At which biaxial strain in the (11-20) plane does the density of Mo2Sn2Se7S (P3m1) reach 6.34 g/cm³, within 0.01 g/cm³? Calculations with rev-vdW-DF2 in VASP answer this. The available settings are limited to -1.6, -0.8, 0, +0.8 and +1.6 %.

The search starts at 0 %, which gives 6.21 g/cm³. It is known that stretching a crystal usually lowers its density. The value so far being too low, -0.8 % was chosen next and gave 6.28 g/cm³. A linear estimate points to roughly -1.49 %, so the next run is at the nearest setting, -1.6 %. It gives 6.34 g/cm³. This lies within the tolerance of the target, so the search ends.

The following table gives every run described above, in order of execution.

| strain (%) | density (g/cm³) |
|---|---|
| 0 | 6.21 |
| -0.8 | 6.28 |
| -1.6 | 6.34 |